The search is for a crystal among 10 films with (001) faces that contain oxygen whose ionisation energy is 3.61 eV, within 0.20 eV. Candidates are calculated one at a time with PBEsol in Quantum ESPRESSO.

The mean nearest-neighbour distance of every candidate is known from previous calculations and is collected in the following table.

| candidate | crystal structure | film | mean nearest-neighbour distance (Å) |
|---|---|---|---|
| Al2Ga2GeO8(001) | C2/m | 22.9 Å | 1.8334 |
| ZrO2(001) | I4_1/amd | 8.0 Å | 2.0662 |
| SrCaPdO3(001) | – | 13 Å, Ca at the surface | 2.1416 |
| CO2(001) | P4_12_12 | 4.2 Å | 1.2885 |
| ScInO3(001) | C2/m | 6.6 Å | 2.0893 |
| NaIO4(001) | I4_1/a | 14.7 Å | 1.9102 |
| ZrHfO4(001) | P2_1/c | 8.0 Å | 2.0116 |
| SrHfO3(001) | Pnma | 5.7 Å | 2.0612 |
| BaSrPdO3(001) | – | 13 Å, Ba at the surface | 2.2014 |
| TiO2(001) | C2/m | 12.5 Å | 1.8509 |

The choice of candidates rests on earlier results for films with (001) faces that contain oxygen: in these, a larger mean nearest-neighbour distance usually comes with a lower ionisation energy.

The calculation for the first candidate, ZrO2(001), yields 6.00 eV.

Too high a result calls for a larger mean nearest-neighbour distance. The choice falls on BaSrPdO3(001), whose mean nearest-neighbour distance is 2.2014 Å, and it gives 2.14 eV.

A straight line through the last two results suggests a mean nearest-neighbour distance near 2.1499 Å. SrCaPdO3(001), at 2.1416 Å, is the nearest remaining candidate and yields 3.66 eV.

The value matches 3.61 eV within the tolerance, so this is the crystal sought.